In this example we had 9 crystals of space group Ibam and wanted to find one with a minimum direct gap of 0.500 eV, within 0.070 eV. We calculated the minimum direct gap with PBEsol in GPAW 26.7.0, one candidate at a time. Earlier calculations had given us the formation energy for each candidate. The table below lists them.

```
candidate	formation energy (eV/atom)
InAg3S2	-0.0024
Na2MgSe2	-1.1183
Ba2ZnSb2	-0.8768
ZnSiO3	-2.2272
NaAg3S2	-0.3024
LiGaSe2	-0.8141
Na2CdSe2	-0.8505
Na2CaSe2	-1.2698
Cs2SiP2	-0.5253
```

Among crystals of space group Ibam, a higher formation energy had mostly gone together with a smaller minimum direct gap in earlier results. This pattern helped us decide which candidate to try. We started with Na2CdSe2. Its minimum direct gap was 1.273 eV. The result was above the target. We therefore picked NaAg3S2, with a higher formation energy of -0.3024 eV/atom, and got 1.506 eV. The calculation for NaAg3S2 moved away from the target. This went against the rule of thumb, so the formation energy did not tell the whole story. The search continued. Since the value was too high, the next candidate needed a higher formation energy. We took InAg3S2 (-0.0024 eV/atom), which gave 0.478 eV. Since this matched the target of 0.500 eV closely enough, we had found the crystal we wanted.